Let us find, among 9 crystals that contain aluminium, one whose minimum direct gap is 3.65 eV within 0.10 eV. We calculate the candidates one by one with TPSS in VASP 6.6.1. The structures used here were relaxed beforehand with LDA.

Each candidate's mean atomic mass is known in advance and listed here.

```
candidate      structure  mean atomic mass (u)
ZnAlInO4             R3m                 38.74
Al4InSbAs4          Imm2                 64.42
YAlGa2As4             Pm                 69.38
InAlN2              P3m1                 42.45
AlP          zinc blende                 28.98
Al3GaSb4           P-4m2                 79.71
Al3InN4             Cmmm                 31.47
AlIn2As2P             Cm                 72.91
Al2Ga2InAs5         Imm2                 68.28
```

This trend holds for crystals that contain aluminium in earlier results: a higher mean atomic mass mostly comes with a smaller minimum direct gap. It helps us decide which candidate to try. First up is YAlGa2As4, with a result of 0.96 eV. Being below the target, the result points to a lower mean atomic mass. For AlP (mean atomic mass 28.98 u), the calculation gave 3.74 eV. That matches the target of 3.65 eV, so the search ends with this crystal.